**Search for a given band gap among crystals of space group P4/n**

The search looked for a band gap of 4.2 eV, within 0.1 eV, among 8 crystals of space group P4/n. Each candidate was calculated in turn in the unnamed plane-wave code at the PBEsol level. Values of mean nearest-neighbour distance from earlier calculations were available for all candidates and are given below.

```
candidate,mean nearest-neighbour distance (Å)
Ba5Br8Cl2,3.18
Ca5Br8Cl2,2.89
Y2ReO5,2.03
La2ReO5,2.09
Sc2ReO5,1.98
Pb5Br8Cl2,3.03
WMoO6,1.81
Sr5Br8Cl2,3.03
```

The choice of candidates followed earlier results for crystals of space group P4/n, in which a larger mean nearest-neighbour distance mostly came with a larger band gap.

The search began with Y2ReO5, which gave 0.8 eV.

The value lay below the target, so Ba5Br8Cl2, with a larger mean nearest-neighbour distance (3.18 Å), followed. It gave 4.3 eV.

With this result the crystal sought was found, and no further candidates were calculated.